### Adjustment of pressure to reach the required density of RbTe2Se6 (R-3m)

Target: a density of 4.920 g/cm³ for RbTe2Se6 (R-3m), tolerance 0.020 g/cm³. Variable: pressure. Calculations: PBEsol in the unnamed plane-wave code. Calculations can be carried out for 0, 1, 2 and 3 GPa only, and at no other setting.

Starting at 0 GPa, the calculation gives 4.444 g/cm³.

Pressure raises the density. With the value too low, this points to 2 GPa as the next setting. Result: 4.771 g/cm³.

A straight line through the last two runs reaches the target at about 2.9 GPa. The nearest available setting is 3 GPa, which gives 4.917 g/cm³.

The result meets the target of 4.920 g/cm³ within tolerance. The search ends after three runs.